Searching crystals that contain calcium for a given formation energy

Among 13 crystals that contain calcium, one with a formation energy of -3.1791 eV/atom is sought, within 0.1000 eV/atom. The formation energy comes from PBEsol runs in Quantum ESPRESSO, one candidate after the other.

Below is the volume per atom for each candidate, as found in earlier calculations.

| candidate | volume per atom (Å³) |
|---|---|
| CaMo2As2 (I4/mmm) | 19.464 |
| CaAlAs (P3m1) | 23.925 |
| CaGa2 (R-3m) | 23.590 |
| CaZrPd2Pb (Cmmm) | 20.616 |
| CaTi2PbO6 (Cmcm) | 11.592 |
| CaTl3 (Cu3Au type) | 26.835 |
| CaTiSnPbO6 (F-43m) | 12.485 |
| CaC2 (C2/m) | 15.613 |
| CaLi9Co2 (P6/mmm) | 17.191 |
| K2CaZnF6 (P4/mmm) | 15.231 |
| CaLi2 (cubic Laves) | 27.205 |
| CaHfAl2O6 (R32) | 9.779 |
| Ca2ScNbO6 (Pmm2) | 13.086 |

The choice is guided by earlier results for crystals that contain calcium: where the volume per atom is larger, the formation energy is mostly higher as well. CaZrPd2Pb comes first. Its formation energy is -0.6002 eV/atom. Too high. Next comes CaHfAl2O6, with a smaller volume per atom of 9.779 Å³. Result: -3.1719 eV/atom. This is the crystal that was looked for, so the search ends.